**Finding the biaxial strain in the (0001) plane at which Ba3Au2 (R-3) reaches a target density**

For Ba3Au2 (R-3), the aim is to find the biaxial strain in the (0001) plane at which the density comes to 7.52 g/cm³, within 0.01 g/cm³, using PBEsol calculations in the unnamed plane-wave code. Within this work, runs are possible at -2, -1, 0, +1 and +2 % and at no other settings.

Starting at 0 %, the calculation gives 7.46 g/cm³. It is known that stretching a crystal usually lowers its density. With the present value too low, the next run therefore uses -2 %, which yields 7.59 g/cm³. From a straight line through the last two points, about -0.9 % should reach the target. Running at the nearest setting, -1 %, gives 7.52 g/cm³. The tolerance is satisfied at this point, which concludes the search.